# Determination of the strain along [001] under uniaxial stress at which Zn5Te3Se2 (I-4m2) attains a specified mean nearest-neighbour distance

At what strain along [001] under uniaxial stress does the mean nearest-neighbour distance of Zn5Te3Se2 (I-4m2) reach 2.5534 Å, within 0.0008 Å? Calculations with Stillinger-Weber in LAMMPS 22 Jul 2025 are used to answer this. Only the settings -3, -1.5, 0, +1.5 and +3 % may be used for the runs.

A first run at +1.5 % gives 2.5485 Å.

Given that stretching a crystal usually moves its atoms apart, a value that is too low points towards +3 %. The run at that setting gives 2.5531 Å. That result lies within the tolerance, and the search is complete.